We seek the biaxial strain in the (001) plane at which Pb4TeSeS2 (P2/m) has a mean nearest-neighbour distance of 3.0345 Å, to within 0.0008 Å. The mean nearest-neighbour distance is calculated with PBE using VASP 6.6.1. Consider only -1.5, -1, -0.5 and 0 %, since runs at any other setting are not possible here.

At 0 %, the calculation yields 3.0505 Å.

With the value too high, the next setting is chosen on the side indicated by the fact that stretching a crystal usually moves its atoms apart. This is -1 %, and the result is 3.0394 Å.

A straight line through the last two runs reaches the target at about -1.44 %. The nearest available setting is -1.5 %, which gives 3.0341 Å.

Since this agrees with the target 3.0345 Å within the tolerance, the search stops here.

For reference, every run is collected in the following table, in order of execution.

| strain (%) | mean nearest-neighbour distance (Å) |
|---|---|
| 0 | 3.0505 |
| -1 | 3.0394 |
| -1.5 | 3.0341 |